# Finding a crystal with a set work function among films that contain arsenic

We searched 11 films that contain arsenic for a work function of 3.94 eV within 0.03 eV, running PBE in Quantum ESPRESSO on one candidate at a time.

Earlier calculations had given the mean nearest-neighbour distance for every candidate, as listed below.

```
candidate         crystal structure                    film  mean nearest-neighbour distance (Å)
B3AsN2(100)                    C2/m                  16.2 Å                                1.588
CrAs(010)                         –  7 Å, As at the surface                                2.469
Nb3AsP2(010)                   Imm2                  10.1 Å                                2.497
CuAsS(010)                     Pnma                   3.8 Å                                2.230
AlNi2As(010)                 Pmc2_1                   5.7 Å                                2.357
HfGaNi2As(100)                 I4mm                   7.6 Å                                2.380
Ga3In2As3N2(100)               Imm2                   5.8 Å                                2.279
Ba3Cd2As4(010)                 C2/m                   7.0 Å                                2.809
LaRh2As2(100)                P4/nmm                   8.7 Å                                2.577
MnNiAs(110)            half-Heusler                   6.0 Å                                2.402
CaNi2As2(100)                I4/mmm                   6.2 Å                                2.453
```

We relied on a trend seen earlier for films that contain arsenic, where those with a larger mean nearest-neighbour distance mostly had a smaller work function.

The search began with Ga3In2As3N2(100), at 4.52 eV. To bring the value down, we picked LaRh2As2(100), with a larger mean nearest-neighbour distance of 2.577 Å, and obtained 3.94 eV. With this result the crystal was identified, and the search was complete.